For NiPt (R-3m), which strain along [0001] under uniaxial stress brings the volume per atom to 13.54 Å³? We accept a result within 0.01 Å³. Calculations are done with MACE-MPA-0, using MACE. The setting is limited to a fixed set. It can take -1.2, 0, +1.2 and +2.4 %, and nothing in between.

The search begins at 0 %, where the value is 13.60 Å³.

The value so far is too high. Since stretching a crystal usually gives it more volume, the next setting is -1.2 %. It gives 13.54 Å³.

The tolerance is met, and no further run is needed.